The biaxial strain in the (111) plane at which Ba2ZrPbO6 (Fm-3m) reaches a target minimum direct gap

To find the biaxial strain in the (111) plane for which the minimum direct gap of Ba2ZrPbO6 (Fm-3m) is 2.17 eV (within 0.02 eV), I ran a series of PBEsol calculations in VASP. Only -1.5, -0.75, 0, +0.75 and +1.5 % can be used as settings.

I started at 0 %, which gives 2.39 eV. Because the result is too high and a single point gives no direction, the next run was at −1.5 %. It yields 2.56 eV. A straight line through the last two runs reaches the target at about +1.94 %. The nearest available setting is +1.5 %, which gives 2.18 eV. This falls within the tolerance, which ends the search after three runs.